Task: find the biaxial strain in the (010) plane at which the strain normal to the plane of Si3SnO8 (Immm) reaches 0.989 %, within 0.100 %. Each trial is a PBEsol calculation in Quantum ESPRESSO. Runs can only be set up at the following settings: -3, -1.5, +1.5 and +3 %.

The search begins at −3 %, which gives 1.364 %. So far the result is too high, and it is known that a crystal that is stretched in a plane usually gets thinner across it. The search therefore continues with +1.5 % and obtains −0.621 %. Drawing a straight line through the last two results gives an estimate of about −2.1 %. We run at −1.5 %, the nearest available setting, and get 0.674 %. In the end, neither −3 % nor −1.5 % gives a result within the tolerance, although 0.989 % lies between their results and the two settings are neighbours. The closer one is −1.5 %, at 0.674 %. A straight line through both results hits the target near −2.2 %.